This memo tracks a search over 14 crystals that contain sulfur. Target bulk modulus: 97.9 GPa, within 2.0 GPa. Runs use r2SCAN in the unnamed plane-wave code, one crystal at a time.

Volume per atom for each candidate, known from earlier calculations:

\begin{tabular}{lr}
\hline
candidate & volume per atom (Å³) \\
\hline
MgCd3S4 (P-43m) & 24.7 \\
ZnAg2SnS4 (I-42m) & 22.9 \\
MgS (zinc blende) & 22.7 \\
Cu2ZnSnS4 (I-42m) & 19.8 \\
CdS (zinc blende) & 25.4 \\
ZnS (rock salt) & 16.2 \\
Mg3CdS4 (P-43m) & 23.3 \\
ZnCuAgSnS4 (I-4) & 21.3 \\
MgCdS2 (P-4m2) & 24.0 \\
In2Ag2S3O (Pm) & 20.3 \\
Lu4Se3S (Pm-3m) & 21.4 \\
BaS (rock salt) & 33.2 \\
LaS (rock salt) & 25.5 \\
LuS (rock salt) & 19.3 \\
\hline
\end{tabular}

For crystals that contain sulfur, earlier results show a trend: those with a larger volume per atom mostly have a lower bulk modulus. The search uses this.

The first run is on MgCdS2. It gives 60.0 GPa. Too low. Next is a crystal with a smaller volume per atom: ZnS, at 16.2 Å³. It gives 98.4 GPa. That matches the target of 97.9 GPa. This is the crystal sought.